Which of 12 crystals that contain zinc has an effective electron mass of 0.09 mₑ within 0.02 mₑ? Effective electron mass is calculated one candidate at a time with PBE in VASP. Crystal structures relaxed with PBEsol before these calculations.

Earlier calculations give the band gap of each candidate:

| candidate | structure | band gap (eV) |
|---|---|---|
| CaZn3O4 | R3m | 1.081 |
| MgZn4S5 | I-4 | 2.458 |
| Zn3Cd3TeSe3S2 | Cm | 0.899 |
| HfZn2SiO6 | R3 | 3.554 |
| Zn2HgS3 | P3m1 | 0.441 |
| ZnCdSi2S6 | R3 | 1.485 |
| Zn2SiSnO6 | R3 | 2.422 |
| Zn3HgTe3S | Pmm2 | 0.594 |
| ZrZn2Cu4GeS8 | Amm2 | 0.569 |
| SrZnNF | P4/nmm | 1.434 |
| ZnSn2F6 | Immm | 3.000 |
| MgZnCd2O4 | Amm2 | 0.456 |

Previous results for crystals that contain zinc mostly pair a larger band gap with a larger effective electron mass, and candidates are chosen accordingly.

First candidate: CaZn3O4, 0.22 mₑ.

The value is above the target, so the next candidate has a smaller band gap. This is Zn2HgS3 (0.441 eV), which gives 0.11 mₑ.

Match found after two runs: this crystal meets 0.09 mₑ within tolerance.